**Which of the films with (001) faces has the wanted electron affinity?**

We search 9 films with (001) faces for an electron affinity of 4.291 eV, within 0.200 eV, using revTPSS calculations in VASP 6.6.1, one candidate after another. Before these calculations, the structures had been relaxed with another method, PBEsol. The table below lists the band gap of every candidate, taken from earlier calculations.

| candidate | crystal structure | film | band gap (eV) |
|---|---|---|---|
| SnO2(001) | rutile | 8.0 Å | 0.7 |
| MgZnO2(001) | – | 8 Å, Zn at the surface | 1.5 |
| ZnSn2O5(001) | Cmcm | 15.4 Å | 0.9 |
| Ba2ZnO3(001) | C2/c | 12.4 Å | 2.6 |
| CaF2(001) | Pnma | 13.9 Å | 6.8 |
| GeO2(001) | rutile | 5.8 Å | 2.5 |
| Ta3In3Se4O8(001) | – | 8 Å, Se at the surface | 0.5 |
| Ta3In3Te4O8(001) | – | 8 Å, Te at the surface | 0.2 |
| NaClO3(001) | P2_1/m | 6.2 Å | 5.7 |

The choice is guided by earlier results for films with (001) faces, where a smaller electron affinity is mostly found together with a larger band gap. The search begins with GeO2(001), whose electron affinity is 5.773 eV. That is too high, so the next candidate should have a larger band gap: NaClO3(001), with 5.7 eV. It gives 1.090 eV. Since the result is too low, we pick a crystal with a smaller band gap, namely Ba2ZnO3(001) (2.6 eV), and get 1.482 eV. No untried candidate has a band gap between 2.5 eV and 2.6 eV, which is where the results so far and the search rule place the wanted crystal. With that, the search is over after three runs. The nearest value came from GeO2(001): 5.773 eV.